Locating the pressure at which GaAlAs2 (P3m1) reaches a target mean nearest-neighbour distance

The aim is to find the pressure that brings the mean nearest-neighbour distance of GaAlAs2 (P3m1) to 2.41 Å, within 0.01 Å. We answer this with PET-OMat-S+D3(BJ) in UPET. The available settings are limited to 0, 2, 4 and 8 GPa.

The first run, at 0 GPa, gives 2.45 Å.

We know that pressure usually brings the atoms closer together. As the present value is too high, the search continues with 4 GPa and obtains 2.41 Å.

This value is within the tolerance, which ends the search.